The pressure is sought at which the mean nearest-neighbour distance of Sr2ZrSnO6 (Amm2) comes to 2.180 Å, to within 0.002 Å. Runs use rigid-ion Morse with LAMMPS 22 Jul 2025. The entries for this crystal cover 0, 2, 4 and 8 GPa and no other settings.

At 0 GPa, the starting point, the result is 2.214 Å. The last result is too high. As pressure usually brings the atoms closer together, the next candidate is 2 GPa, whose run gives 2.205 Å.

By linear estimate from the last two runs, the target lies near 7.6 GPa. The run at 8 GPa, the closest setting available, gives 2.181 Å. This value is close enough to 2.180 Å, so no further runs are needed. Total: three runs.